Target lattice parameter c of Al3Cu3N2F6 (P-4m2) by varying the pressure

Question: which pressure gives Al3Cu3N2F6 (P-4m2) a lattice parameter c of 9.395 Å, to within 0.010 Å? Runs with UPET 0.3.1 at the PET-MAD-S 1.6 level settle it. We can run at 0, 2, 4 and 8 GPa and at no other setting.

First result: 9.461 Å, at 0 GPa. Because pressure usually shortens the lattice parameters, a result that is too high points to 2 GPa. That run gives 9.392 Å. The result is within tolerance, which ends the search after two runs.